Density of MgCdS2 (P3m1) as a function of share of S replaced by Se

Target: a density of 3.393 g/cm³ for MgCdS2 (P3m1), within 0.050 g/cm³. Setting varied: share of S replaced by Se. Method: PBE in VASP. Keep in mind that the calculations are available at 0, 16.7, 66.7, 83.3 and 100 % and at no other settings.

A first calculation at 16.7 % returns 3.576 g/cm³. That is too high, and a single run does not tell us which way to move. A second run at 66.7 % gives 4.048 g/cm³. The last change took us further from the target. Running instead at 0 %, on the opposite side, gives 3.396 g/cm³. This is acceptably close to the target of 3.393 g/cm³, so the search is complete.